Which of 10 crystals that contain phosphorus has a band gap of 1.611 eV, within 0.060 eV? The band gap is calculated with PBE in GPAW for one candidate at a time. All calculations start from structures relaxed beforehand with PBEsol.

The mean atomic mass of each candidate is already known and is listed below.

| candidate | mean atomic mass (u) |
|---|---|
| Al2Ga2As3P (Amm2) | 56 |
| Fe2SiP (Pmc2_1) | 43 |
| AlB3P4 (P-4m2) | 23 |
| Al2In2AsP3 (Amm2) | 56 |
| GaAlP2 (Pm) | 40 |
| V6As5P (P-62m) | 59 |
| AlGa5P6 (Cm) | 47 |
| Ga2InAs2P (Imm2) | 73 |
| LaCo2P2 (I4/mmm) | 64 |
| GaPO4 (C222_1) | 27 |

Among crystals that contain phosphorus, a higher mean atomic mass mostly goes with a smaller value of band gap, according to earlier results. The search makes use of this.

The search starts with Al2Ga2As3P, whose band gap comes out as 1.225 eV.

Too low a value calls for a lower mean atomic mass, so AlGa5P6 (47 u) follows. It gives 1.620 eV.

This crystal fulfils the condition, which concludes the search.